To find a crystal among 10 films with (0001) faces with a work function of 4.4 eV to within 0.1 eV, sequential LDA calculations were carried out in VASP 6.6.1.

The following table lists the candidates together with their mean nearest-neighbour distance, taken from earlier calculations.

| candidate | crystal structure | film | mean nearest-neighbour distance (Å) |
|---|---|---|---|
| Al3Ni2(0001) | P-3m1 | 14.8 Å | 2.3943 |
| Hf(0001) | P6/mmm | 16.2 Å | 2.8402 |
| LiHg3(0001) | P6_3/mmc | 9.4 Å | 2.9400 |
| NiPd(0001) | – | 8 Å, Pd at the surface | 2.4105 |
| Ni(0001) | hcp | 4.0 Å | 2.3829 |
| TaSi(0001) | P6_3/mmc | 4.9 Å | 2.4989 |
| AlCoW(0001) | P3_112 | 4.3 Å | 2.4323 |
| Mg3Sn(0001) | P6_3/mmc | 10.3 Å | 3.0576 |
| La3Sc(0001) | P6_3/mmc | 11.3 Å | 3.3346 |
| In2Ni2Ge(0001) | – | 10 Å, Ge at the surface | 2.5035 |

Earlier results for films with (0001) faces showed that those with a larger mean nearest-neighbour distance mostly had a smaller work function. This trend guided the choice of candidates.

We began with AlCoW(0001), which gave 4.8 eV. This result was too high, so a crystal with a larger mean nearest-neighbour distance was taken next: In2Ni2Ge(0001), with 2.5035 Å, gave 4.9 eV. The calculation for In2Ni2Ge(0001) departed from the rule of thumb and moved the result away from the target, showing that more than the mean nearest-neighbour distance mattered. We continued the search. To lower the result, we selected LiHg3(0001), whose mean nearest-neighbour distance of 2.9400 Å was larger, and obtained 4.4 eV. The result met the target of 4.4 eV within the tolerance, and this crystal was taken as the one sought.